Finding the share of S replaced by Se that gives K2S (antifluorite) a chosen maximum zone-centre vibration frequency

Which share of S replaced by Se gives K2S (antifluorite) a maximum zone-centre vibration frequency of 165.4 cm⁻¹? The tolerance is 2.0 cm⁻¹. Runs with PET-OMAD-S in UPET 0.3.1 settle this. Each run must use one of the settings 0, 25, 50, 75 and 100 %.

Run one is at 25 %. It gives 174.7 cm⁻¹. This is too high. One run does not show which way to go. A second run at 50 % gives 164.8 cm⁻¹.

The result matches the target of 165.4 cm⁻¹ within the tolerance. The search stops after two runs. The exact target of 165.4 cm⁻¹ corresponds to roughly 48.5 %. This follows from interpolation between the runs.